Goal: find the biaxial strain in the (0001) plane at which the mean nearest-neighbour distance of ZnBeSe2 (R3m) reaches 2.2834 Å, within 0.0005 Å. We run PBEsol calculations in GPAW. The only settings we can calculate are 0, +0.5, +1 and +1.5 %.

We start at 0 % and get 2.2799 Å.

The current value is too low. Because stretching a crystal usually moves its atoms apart, the search continues with +1 % and gets 2.2871 Å.

We fit a straight line to the last two runs, which hits the target near +0.49 %. The run at +0.5 %, closest to that, gives 2.2835 Å.

That lies close enough to 2.2834 Å, and the search ends after three runs.